At which thickness of a film with (110) faces does the mean nearest-neighbour distance of BP (zinc blende) reach 1.911 Å, within 0.002 Å? I answer this question with calculations using r2SCAN+rVV10 in the unnamed code. The available data are limited to the settings 6.4, 11.3, 16.1 and 20.9 Å.

The first run, at 16.1 Å, gives 1.941 Å. The result exceeds the target. To learn which way to proceed, I ran a second calculation at 20.9 Å, with the result 1.946 Å. The direction was wrong. On the other side, at 6.4 Å, I find 1.911 Å. That is close enough to 1.911 Å, and the search is complete.